# Search over biaxial strain in the (10-10) plane for a chosen density in Si5Ge7 (P3m1)

The density of Si5Ge7 (P3m1) is to be brought to 4.085 g/cm³, within 0.020 g/cm³, by adjusting the biaxial strain in the (10-10) plane. Each setting is calculated with Tersoff using LAMMPS 22 Jul 2025. Calculations are available only at the following settings: -3, -1.5, 0, +1.5 and +3 %.

At 0 %, the first run yields 4.178 g/cm³. The next run uses +3 % and gives 4.001 g/cm³. This choice follows from the value so far being too high, since stretching a crystal usually lowers its density. A linear estimate based on the last two runs gives about +1.6 %. Taking the nearest available setting, +1.5 %, the result is 4.088 g/cm³. That is close enough to 4.085 g/cm³, and no further runs are made. In total three runs were needed.